# Finding the biaxial strain in the (0001) plane that gives GePbCS (P3m1) a chosen volume per atom

Here we search for one setting. What biaxial strain in the (0001) plane brings the volume per atom of GePbCS (P3m1) to 19.888 Å³? We accept any result within 0.020 Å³. The runs use VASP with PBE+D3(BJ). Our choice is limited to -1.5, -1, -0.5 and 0 %. Any other setting is outside what we can compute.

We start at 0 %. The result is 20.043 Å³. Physics tells us that stretching a crystal usually gives it more volume. The value is too high, so we step to -0.5 %. The result is 19.884 Å³. This is within the tolerance, and the search ends. In total we made two runs. Between the runs, interpolation places exactly 19.888 Å³ near -0.487 %.